Search for a chosen minimum optical phonon frequency among crystals of space group I4/mmm

The search looks among 14 crystals of space group I4/mmm for one with a minimum optical phonon frequency of 107.51 cm⁻¹, within 3.00 cm⁻¹. Each candidate is calculated in turn with EAM in LAMMPS 22 Jul 2025. Earlier calculations provide the volume per atom of all candidates. They are collected in the table below.

| candidate | volume per atom (Å³) |
|---|---|
| W2Mo | 15.889 |
| Co2NiPt | 11.742 |
| Ag3Pd | 16.337 |
| TiMo8 | 15.776 |
| FeCo2Ni | 11.193 |
| Ta2Mo5 | 16.188 |
| AlPd7 | 14.941 |
| AlCu8 | 11.968 |
| CoAg2 | 15.182 |
| Pt3W | 15.891 |
| Ni3Pd | 12.021 |
| Ni2Pd | 12.380 |
| PdPt3 | 14.898 |
| Ni2PdPt | 12.764 |

For crystals of space group I4/mmm, earlier results link a larger volume per atom with a lower minimum optical phonon frequency in most cases. The choice of the next candidate followed this rule.

Ni2Pd is calculated first. Its minimum optical phonon frequency comes out as 133.11 cm⁻¹. This exceeds the target. PdPt3 is chosen next, since its volume per atom of 14.898 Å³ is larger. The result is 105.88 cm⁻¹. This is the crystal that was looked for. No further crystals were checked.